Among 9 crystals of space group P-3m1 that contain oxygen, I looked for one with a maximum zone-centre phonon frequency without LO shift of 545 cm⁻¹, give or take 8 cm⁻¹. Each candidate was calculated separately with PBE in CP2K. From earlier calculations we already know the mean nearest-neighbour distance of every candidate:

| candidate | mean nearest-neighbour distance (Å) |
|---|---|
| TlAu3O2 | 2.32 |
| ScInCu2O4 | 1.94 |
| AlGaCu2O4 | 1.91 |
| RbAu3O2 | 2.35 |
| LaYGa2O6 | 2.03 |
| ScAlCu2O4 | 1.91 |
| ScGa2InO6 | 2.01 |
| AlInCu2O4 | 1.93 |
| GaInCu2O4 | 1.94 |

Earlier results for crystals of space group P-3m1 that contain oxygen show that a larger mean nearest-neighbour distance mostly goes with a lower maximum zone-centre phonon frequency without LO shift, so that's a useful guide for picking the next candidate. The first calculation is for RbAu3O2. It gives 520 cm⁻¹. Too low means going to a smaller mean nearest-neighbour distance. For TlAu3O2 (mean nearest-neighbour distance 2.32 Å) the result is 543 cm⁻¹. It's within the tolerance, so this is the one. Total: two runs.